A net spin moment per atom of 1.765 μB, within 0.004 μB, is targeted for Fe4CoPt3 (I4/mmm) by varying the biaxial strain in the (001) plane. All runs were made in SIESTA with PBE. Runs can only be performed at the following settings: -1.2, 0, +1.2 and +2.4 %.

Starting at +2.4 %, the result is 1.847 μB. +1.2 % was taken next, giving 1.814 μB. This follows because the first run, made at an extreme setting, was too high, so only settings on one side were left.

The direction was correct but the step was too short. At 0 %, further along, 1.785 μB is obtained. A linear estimate from the last two runs puts the target at about −0.8 %. The closest setting available, −1.2 %, was used and gives 1.763 μB. The target of 1.765 μB is thus met within tolerance, and the search stops here.

A summary of all runs, in the order of execution, is given here.

```
strain (%)	net moment per atom (μB)
2.4	1.847
1.2	1.814
0	1.785
-1.2	1.763
```